This section looks for a crystal among 16 crystals that contain titanium whose maximum zone-centre phonon frequency without LO shift is 626.77 cm⁻¹, give or take 10.00 cm⁻¹. Candidates are calculated one by one with PET-OMAD-S in UPET.

Each candidate's bulk modulus has been calculated before, and the values are gathered here.

```
candidate	structure	bulk modulus (GPa)
TiSnN2	R-3m	162
ZrTiSi2Ge2	F222	120
Ti2MoCN2	I4/mmm	262
HfTiWSi6	P2	161
TiNbC2	P4/mmm	256
Ti2NbN2	R3m	219
TiAlN	I-4m2	170
Ti3WSi4	Pm	165
Hf3Ti2WN6	C2/m	282
Ti2TaBi	P4/mmm	113
TiNbAl4	Amm2	109
Zr2TiN3	P2/m	245
TiAl4Mo	Amm2	120
TiNb2Mo3N6	P3m1	322
ZrHf2Ti2N5	Imm2	248
ZrTiTa2Si4	Pm	165
```

Among crystals that contain titanium, earlier results indicate that the bulk modulus and the maximum zone-centre phonon frequency without LO shift tend to rise together. This is used to guide the choice.

1. Starting with Ti2NbN2, the calculation gives 592.88 cm⁻¹.
2. With the result below the target, we try Zr2TiN3, whose bulk modulus of 245 GPa is higher. Its result is 603.84 cm⁻¹.
3. From a linear estimate based on the last two results, the target lies at a bulk modulus of about 299 GPa. Among those left, Hf3Ti2WN6 is nearest (282 GPa) and gives 617.39 cm⁻¹.

It therefore matches the target of 626.77 cm⁻¹, and the search is complete.